Search over biaxial strain in the (110) plane for a target strain normal to the plane of MnSe (I-4m2)

The aim is to find the biaxial strain in the (110) plane at which MnSe (I-4m2) has a strain normal to the plane of -1.390 % to within 0.300 %. Each run is an LDA calculation in GPAW 26.7.0. Only -2, -1, +1 and +2 % can be used as settings for the runs.

A first calculation at +2 % returns -3.133 %. The current value is too low. It is known that a crystal that is stretched in a plane usually gets thinner across it. Accordingly, -1 % comes next and yields 1.514 %. A linear estimate from the last two points gives about +0.9 %. The closest setting available, +1 %, gives -1.560 %. This is within the tolerance, so the search ends after three runs.